## How the biaxial strain in the (0001) plane can be chosen to give Sr6GaN5 (P6_3/mcm) a required minimum direct gap

Our question concerns Sr6GaN5 (P6_3/mcm): for which biaxial strain in the (0001) plane is its minimum direct gap equal to 0.24 eV, within a tolerance of 0.01 eV? We answer it by calculation, using Quantum ESPRESSO 7.5 with PBEsol. The available settings are limited to 0, +1, +2 and +3 %, and the answer must be sought among these.

At +2 %, the calculated value is 0.31 eV. This is too high. Since a single run does not tell us in which direction to go, we make a second run at 0 %, which gives 0.24 eV. The value agrees with the target of 0.24 eV within the tolerance, which concludes the search after two runs.